### Selecting a candidate by minimum direct gap from crystals of three elements

Question: which of 14 crystals of three elements has a minimum direct gap of 3.968 eV, within 0.200 eV? The minimum direct gap is calculated for one candidate at a time with r2SCAN in VASP 6.6.1. The crystal structures had been relaxed with LDA before these calculations.

Listed below is the mean atomic mass of each candidate, known in advance.

\begin{tabular}{lrr}
\hline
candidate & structure & mean atomic mass (u) \\
\hline
Nb3Al3N8 & P-6 & 33.69 \\
Li2SeO3 & Cc & 23.47 \\
AgBiO2 & P2\_1/m & 87.21 \\
LiBrF & I4/mmm & 35.28 \\
SiGe2Sn & Cm & 73.01 \\
GaInP2 & P3m1 & 61.62 \\
ZrSi5N8 & I-4 & 24.55 \\
Ga4InN5 & R3m & 46.37 \\
MgSn2O4 & Imma & 46.53 \\
CeOs4P12 & Im-3 & 74.87 \\
ZrTi3O8 & C2/m & 30.23 \\
ZrGeO4 & I-4m2 & 37.98 \\
RbGaF4 & I-4m2 & 38.53 \\
Sc2SeO2 & I-4m2 & 40.18 \\
\hline
\end{tabular}

For crystals of three elements, earlier results link a higher mean atomic mass to a smaller minimum direct gap in most cases. The choice of candidates follows that trend.

A first calculation for Sc2SeO2 returns 1.294 eV. That is too low, so a crystal with a lower mean atomic mass is next: Li2SeO3, with a mean atomic mass of 23.47 u. It gives 4.436 eV. Linear estimate from the last two results: a mean atomic mass of about 25.96 u. The closest candidate left is ZrSi5N8, at 24.55 u, which yields 3.975 eV. Result within tolerance: ZrSi5N8, with 3.975 eV. Runs made: three runs.